To find a minimum direct gap of 2.485 eV within 0.070 eV among 11 crystals of space group C2/m that contain oxygen, candidates are calculated one at a time with WC in SIESTA 5.4.2. Structural relaxation was carried out beforehand with PBEsol. The mean atomic mass of each candidate is already known:

| candidate | mean atomic mass (u) |
|---|---|
| Al2Ga2GeO8 | 30.31 |
| HfTi3O8 | 37.51 |
| Si3GeO8 | 23.74 |
| ZrHfTi2O8 | 41.12 |
| ZnSiO3 | 28.29 |
| Ga2O3 | 37.49 |
| Ba2LaNbO6 | 60.25 |
| Sc2O3 | 27.58 |
| MgGeO3 | 28.99 |
| Mg5Zn2O7 | 26.02 |
| Zn2Sn5O7 | 59.74 |

Earlier results for crystals of space group C2/m that contain oxygen show that those with a higher mean atomic mass mostly have a smaller minimum direct gap, which guides the choice.

The first candidate, Zn2Sn5O7, gives 0.454 eV. Since the result is too low, we turn to a lower mean atomic mass and take Al2Ga2GeO8 (30.31 u). It gives 2.952 eV. Linearly, the last two results point to a mean atomic mass of about 35.81 u. Among the remaining candidates, Ga2O3 (37.49 u) is closest. It gives 2.152 eV. Based on the results so far and the search rule, the wanted crystal should have a mean atomic mass between 30.31 u and 37.49 u, but none of the untried candidates falls in this range. The closest result was that of Ga2O3, 2.152 eV.